Target mean nearest-neighbour distance of YAl5N6 (P-3m1) and the pressure that yields it

Using VASP with PBEsol, we locate the pressure at which YAl5N6 (P-3m1) reaches a mean nearest-neighbour distance of 2.0559 Å to within 0.0020 Å. The available settings are limited to 0, 4, 8 and 12 GPa.

The search begins at 4 GPa, which gives 2.0670 Å.

So far the result is too high. From physics, pressure usually brings the atoms closer together. This points to 8 GPa, and the run gives 2.0561 Å. This lies within the tolerance of the target, and the search ends here.